Calculations in UPET 0.3.1 with PET-OMat-S give the elastic constant C33 of one candidate at a time. The search covers 10 crystals that contain titanium. The target is 305.8 GPa, within 10.0 GPa.

The formation energy of every candidate is known from earlier calculations. Here they are.

| candidate | formation energy (eV/atom) |
|---|---|
| Ti2AlAg (I4/mmm) | -0.1702 |
| Zr3Ti2Al (R32) | -0.0720 |
| Zr6TiN7 (R-3m) | -1.7919 |
| TiVMoN3 (P3m1) | -1.0026 |
| Ti3Rh2Mo (P4/mmm) | -0.6009 |
| TiCu (WC type) | 0.0927 |
| TiNbRu2 (P4/mmm) | -0.4633 |
| Ti2NiW (P4/mmm) | -0.2132 |
| TiCu2AgW (I4mm) | 0.2232 |
| HfTiTa2Nb2C6 (P3m1) | -0.7305 |

We can use a trend here. Earlier results for crystals that contain titanium show that the elastic constant C33 is mostly lower where the formation energy is higher. This points to the next candidate. Candidate one is TiCu. Its calculated elastic constant C33 is 199.7 GPa. This falls short. A lower formation energy should help, so TiNbRu2 is tried. Its formation energy is -0.4633 eV/atom, its result 302.6 GPa. With 302.6 GPa, TiNbRu2 meets the target. In total, two runs were made.